For TiO2 (rutile), which biaxial strain in the (001) plane gives an electronic permittivity of 7.68, within 0.01? Each run is a PBE calculation in Quantum ESPRESSO. Only the following settings are available: 0, +0.75, +1.5 and +2.25 %.

First run: 0 %, giving 7.84. A value that is too high at an end setting leaves one direction open. The search takes that direction. +0.75 % gives 7.79. The last two runs define a straight line. It hits the target near +2.40 %. The run at +2.25 %, the nearest setting, gives 7.69. That meets the tolerance, and the search stops after three runs.